# FeCoNi (Imm2): finding the biaxial strain in the (001) plane that gives a target mean nearest-neighbour distance

The question addressed by these MACE-MPA-0 calculations in MACE 0.3.16 is at which biaxial strain in the (001) plane the mean nearest-neighbour distance of FeCoNi (Imm2) equals 2.486 Å, within a tolerance of 0.002 Å. Runs can be performed at 0, +1, +2 and +3 %, and at no settings in between.

The first run, at 0 %, gives 2.504 Å. The opening run sat at one end of the available settings, and the value it produced was too high. The remaining candidates all lie on one side, so +1 % comes next. Its result is 2.499 Å. A linear estimate from the last two results places the target near +3.6 %, so the next run is at +3 %, the closest available setting. It yields 2.471 Å. From the last two runs, a linear estimate puts the target at about +1.9 %. The closest setting available is +2 %, and there the result is 2.485 Å. The result lies within the tolerance, and the search is complete after four runs.

For reference, the runs described so far are listed below in the order of calculation.

```
strain (%)	mean nearest-neighbour distance (Å)
0	2.504
1	2.499
3	2.471
2	2.485
```